**Finding the biaxial strain in the (0001) plane that gives Bi5SbTe7Se2 (P3m1) a chosen density**

For Bi5SbTe7Se2 (P3m1) I look for the biaxial strain in the (0001) plane at which the density comes to 7.565 g/cm³, within 0.004 g/cm³, using PET-OMat-S+D3(BJ) calculations in UPET 0.3.1. I can only run the calculation at -0.5, 0, +0.5 and +1 %, so I will restrict the search to these settings.

Starting at 0 %, I find 7.619 g/cm³. The current result is too high. I use the fact that stretching a crystal usually lowers its density, so +0.5 % is the natural next step. It gives 7.592 g/cm³.

A straight line through the last two runs reaches the target at about +1.00 %. The nearest setting available is +1 %, which gives 7.565 g/cm³. The result lies within the tolerance of the target, so I am done after three runs.